At which share of Sn replaced by Pb does the density of LaSnO (P4/nmm) come to 7.918 g/cm³, within 0.090 g/cm³? This is determined with rev-vdW-DF2 in VASP 6.6.1. Runs exist for 0, 25, 50, 75 and 100 % and for no other setting.

We start at 0 %, which gives 6.532 g/cm³. With the first run at an end of the range and its value too low, the remaining candidates all lie on one side. 50 % comes next and yields 7.453 g/cm³. A linear estimate from the last two runs puts the target at about 75 %. The nearest setting available is 75 %, which gives 7.908 g/cm³. This is within tolerance of the target, and the search ends.